We seek the biaxial strain in the (001) plane at which Ti5CN4 (C2/m) attains a density of 5.65 g/cm³, within 0.01 g/cm³, using GFN1-xTB calculations in tblite. Calculations are, however, available only at -3, -2, -1 and 0 %, so the answer must be drawn from these settings alone.

We begin at −2 %, which gives 5.59 g/cm³. Because stretching a crystal usually lowers its density, a value that is too low indicates which side of the range to explore. The next run, at −3 %, yields 5.65 g/cm³. With the target met to within the tolerance, nothing further is required.